The task is to find, among 9 crystals that contain tin, one with a density of states near the Fermi level of 0.520 states/eV per atom ± 0.010 states/eV per atom. Candidates are calculated one by one with r2SCAN+rVV10 in VASP. The crystal structures used here were relaxed beforehand with rVV10.

Known beforehand is the mean atomic mass of every candidate:

| candidate | structure | mean atomic mass (u) |
|---|---|---|
| Si3Ge2SnC2 | P3m1 | 46.53 |
| SiSnTe | P4/nmm | 91.46 |
| NbSnTe4 | P3m1 | 120.34 |
| Sn2TeSe2S | P3m1 | 92.50 |
| Si3SnPbC3 | P3m1 | 55.77 |
| SiSn4C3 | Pmm2 | 67.37 |
| VSnS4 | C2/m | 49.65 |
| SnPbTeSe2 | R3m | 122.29 |
| SnC | P3m1 | 65.36 |

Earlier results on crystals that contain tin give a trend. Where the mean atomic mass is higher, the density of states near the Fermi level is mostly higher. The choice of candidate follows it.

1. The search starts with SiSn4C3. The result is 0.346 states/eV per atom.
2. This is below the target. A candidate with a higher mean atomic mass is needed, and Sn2TeSe2S (92.50 u) is chosen. It gives 0.516 states/eV per atom.

This is the crystal sought. The search took two runs.